### Finding a crystal with a target density among crystals of space group Pm that contain germanium

I looked for a crystal among 12 crystals of space group Pm that contain germanium whose density is 11.2 g/cm³ to within 0.4 g/cm³, computing one at a time with vdW-DF-C09 in SIESTA. The table gives the mean atomic mass, known beforehand for all candidates.

```
candidate     mean atomic mass (u)
BaZrAl4Si3Ge                 49.34
Si2Ge3SnN8                   36.06
Ge3Sn3N8                     49.01
SiGe5N8                      35.95
Ge5SnN8                      42.42
PdPtGe                      124.71
PdIrGe                      123.76
Sr4Ca4Ge3Sn                  70.62
HfGe5N8                      46.69
CoNiPt2Ge4                   99.79
BaZrAl4SiGe3                 58.25
Pd3PtIr2Ge3                 124.07
```

Among crystals of space group Pm that contain germanium, those with a higher mean atomic mass have mostly had a higher density in earlier results. That guides which candidate to try.

1. The first candidate is Pd3PtIr2Ge3, with a density of 13.6 g/cm³.
2. Since the value is too high, the next candidate is CoNiPt2Ge4, whose mean atomic mass is lower (99.79 u). Result: 11.2 g/cm³.

That is the one, so no further candidates need to be checked.